The question here is at which share of Ge replaced by Si the Young's modulus of Ge3N4 (P6_3/m) reaches 203.0 GPa, within 5.0 GPa, and we answer it with PBE calculations in the unnamed plane-wave code. Keep in mind, though, that runs are possible at 0, 33.3, 66.7, 83.3 and 100 % and nowhere in between.

Our opening run at 66.7 % yields 266.9 GPa. We're too high, and we need a second point to see the trend, so we run at 100 %. The result is 307.1 GPa.

A straight line through the last two runs reaches the target at about 14 %. The nearest setting we can use is 0 %, and it gives 205.6 GPa. So we have hit the target of 203.0 GPa within the tolerance, and it took three runs in total.

Putting it all in one place, the table shows the runs from above in the same order as they were carried out.

| share replaced (%) | Young's modulus (GPa) |
|---|---|
| 66.7 | 266.9 |
| 100 | 307.1 |
| 0 | 205.6 |